Which of 11 crystals of space group P3m1 has an effective hole mass of 0.27 mₑ (tolerance 0.02 mₑ)? Candidates are evaluated sequentially with r2SCAN in VASP 6.6.1. All structures had been relaxed with r2SCAN+rVV10 prior to these calculations.

The band gap of the candidates, known from previous calculations, is listed below.

```json
[
  {"candidate": "HgPbS2", "band gap (eV)": 1.0},
  {"candidate": "InGeBi3Se7", "band gap (eV)": 0.8},
  {"candidate": "MgZrGe2O5", "band gap (eV)": 1.3},
  {"candidate": "GeBi3SbSe7", "band gap (eV)": 0.5},
  {"candidate": "MgPbS2", "band gap (eV)": 1.4},
  {"candidate": "GeBiSb3Se7", "band gap (eV)": 0.3},
  {"candidate": "GeBiSb3Te7", "band gap (eV)": 0.4},
  {"candidate": "Ge3Te2Se", "band gap (eV)": 0.6},
  {"candidate": "ZnPbS2", "band gap (eV)": 1.0},
  {"candidate": "PbSnS2", "band gap (eV)": 0.9},
  {"candidate": "GeBi3SbTe7", "band gap (eV)": 0.7}
]
```

Among crystals of space group P3m1, previous calculations indicate that those with a larger band gap mostly have a larger effective hole mass, which is used to select the next candidate.

Starting with MgPbS2, the effective hole mass is 0.65 mₑ.

Since the result is too high, the next candidate has a smaller band gap. MgZrGe2O5, with 1.3 eV, gives 4.29 mₑ.

For MgZrGe2O5, the deviation from the target increased against expectation. Band gap alone does not determine the outcome. The next candidate, GeBiSb3Se7, has a smaller band gap of 0.3 eV, chosen because the last result was too high. Its result is 0.22 mₑ.

A linear estimate in band gap gives about 0.3 eV. The best match left is GeBiSb3Te7 (0.4 eV), with 0.09 mₑ.

The value for GeBiSb3Te7 does not follow the expected dependence on band gap. The search proceeds with the remaining candidates. Because the last result falls short of the target, GeBi3SbSe7 is taken next for its larger band gap of 0.5 eV. Its result is 0.27 mₑ.

This is the crystal that was sought, and the search ends.